Using PBE in VASP, we look for the biaxial strain in the (001) plane that brings the density of AlGa5N6 (Cm) to 5.496 g/cm³, within 0.020 g/cm³. The runs can only be made at the following settings: -3, -1.5, 0, +1.5 and +3 %.

The search begins with a run at -3 %, which gives 5.722 g/cm³. At this point the value is too high. It is known that stretching a crystal usually lowers its density, so the search moves to -1.5 %. The result there is 5.606 g/cm³. A linear estimate from the last two runs puts the target near -0.1 %. The nearest setting we can use is 0 %. It gives 5.496 g/cm³. This meets the tolerance, and the search finishes.

The table below lists all the runs described above, in the order in which they were carried out.

```
strain (%)  density (g/cm³)
-3                    5.722
-1.5                  5.606
0                     5.496
```